## Target formation energy within crystals of space group Cm

Among 13 crystals of space group Cm, the search looks for a formation energy of -0.928 eV/atom, within 0.040 eV/atom. Each candidate is calculated in turn with MACE-MPA-0 in MACE.

The table lists the volume per atom of every candidate, taken from earlier calculations.

| candidate | volume per atom (Å³) |
|---|---|
| CoNi2PdSi8 | 13.993 |
| ZnCd3Hg2O6 | 14.987 |
| Ga3AsP2 | 21.745 |
| Si3Ge4Sn3 | 25.623 |
| AlGa2In2Sb2As3 | 28.236 |
| Ga4SbAs2P | 24.333 |
| MnCoPd2 | 14.265 |
| ZrTaNb5N7 | 11.302 |
| MgCu5O6 | 11.723 |
| Hf2TaN3 | 11.498 |
| AlGa2In3N6 | 13.562 |
| Ge3Sn | 26.130 |
| MgZn3Te4 | 31.126 |

Earlier results show a pattern for crystals of space group Cm. Those with a larger volume per atom mostly also have a higher formation energy, which guides the next pick. The first candidate is Hf2TaN3. Its formation energy comes out at -1.279 eV/atom. Too low. Next comes ZnCd3Hg2O6, with a larger volume per atom of 14.987 Å³, giving -0.954 eV/atom. The match to -0.928 eV/atom identifies this crystal as the one sought. Two runs were made in all.